We search for the biaxial strain in the (111) plane that brings the volume per atom of AlAs (zinc blende) to 22.9 Å³, with a tolerance of 0.1 Å³. Each run uses PET-MAD-S 1.6+D3(BJ) in UPET. Only the settings -2, -1, 0, +1 and +2 % are available for runs.

Starting at 0 % gives 22.6 Å³. So far the result is too low. We know that stretching a crystal usually gives it more volume. This points to +1 % as the next setting, which gives 22.9 Å³. The deviation from the target of 22.9 Å³ is within the tolerance, so no further runs are needed.